At what strain along [001] under uniaxial stress does the volume per atom of BaTiO3 (P4mm) equal 13.425 Å³ to within 0.010 Å³? This is determined by PBE calculations in VASP. Runs can be performed at -3, -2, -1 and 0 %, and at no other setting.

At 0 % the calculation yields 13.503 Å³. Present result: too high. Relevant relation: stretching a crystal usually gives it more volume. Next setting: −1 %. Result at −1 %: 13.425 Å³. The result lies within the tolerance, so the search ends here.